## Matching a target product of resistivity and mean free path within crystals of two elements

Looking among 10 crystals of two elements for a product of resistivity and mean free path of 11.982 ×10⁻¹⁶ Ω m² within 0.500 ×10⁻¹⁶ Ω m². Product of resistivity and mean free path is calculated for one candidate at a time, with PBE in VASP.

The volume per atom of each candidate is known from earlier calculations.

| candidate | structure | volume per atom (Å³) |
|---|---|---|
| LaSn3 | Cu3Au type | 28.0 |
| AgPd | Pmmn | 16.4 |
| Sc2C | CdI2 type | 18.1 |
| Zr3Cd | Cu3Au type | 22.2 |
| CoRu3 | Cu3Au type | 13.0 |
| AlCo3 | P-6m2 | 11.6 |
| Al5Co | P4/mmm | 14.8 |
| Co3Tc | Imm2 | 11.5 |
| NiIr | P4/mmm | 12.8 |
| NiRu5 | P-6m2 | 13.4 |

Earlier results for crystals of two elements show that those with a larger volume per atom mostly have a larger product of resistivity and mean free path. This guides the choice. Start with Sc2C. Its product of resistivity and mean free path is 16.179 ×10⁻¹⁶ Ω m². The result is too high, so NiRu5 follows, its volume per atom smaller at 13.4 Å³. Result 5.618 ×10⁻¹⁶ Ω m². By a straight line through the last two points, the target lies near 16.2 Å³ in volume per atom. AgPd (16.4 Å³) is nearest and gives 12.324 ×10⁻¹⁶ Ω m². This crystal lies within tolerance of the target, and the search is complete.